Which of 13 crystals that contain silicon has a net spin moment per atom of 0.107 μB, within 0.020 μB? To find out, we calculate the net spin moment per atom with PBEsol in VASP 6.6.1, one candidate at a time.

Earlier calculations already give the density of states near the Fermi level of each candidate, as listed below.

| candidate | structure | DOS within 0.2 eV of the Fermi level (states/eV per atom) |
|---|---|---|
| Ni2Ru2SiGe | P4mm | 1.139 |
| CrCoSi2 | P2_1 | 0.797 |
| Co3Si2Ge | Cmmm | 0.848 |
| Co2Si | P-62m | 0.897 |
| CoRu5Si2Ge | Amm2 | 0.877 |
| HfMnSi2 | Pmn2_1 | 0.394 |
| Nd2HgSiO6 | P4/mmm | 1.211 |
| TiMnSi2 | Pmn2_1 | 0.549 |
| Fe2SiGe | P2_1 | 0.975 |
| Co2ReSi | Heusler | 1.725 |
| ZrVCo4Si4 | C2/m | 0.592 |
| Ru2ReSi | Heusler | 1.427 |
| TiSi2SnC2 | Imm2 | 0.499 |

Previous results give us a rule of thumb for crystals that contain silicon. When their density of states near the Fermi level is higher, their net spin moment per atom is mostly larger too, and this guides the choice.

ZrVCo4Si4 goes first, and its net spin moment per atom comes out at 0.042 μB.

The value lies below the target. A crystal with a higher density of states near the Fermi level should help, so CrCoSi2 (0.797 states/eV per atom) is next, giving 0.118 μB.

So this is the crystal we set out to find, and it took two runs to get there.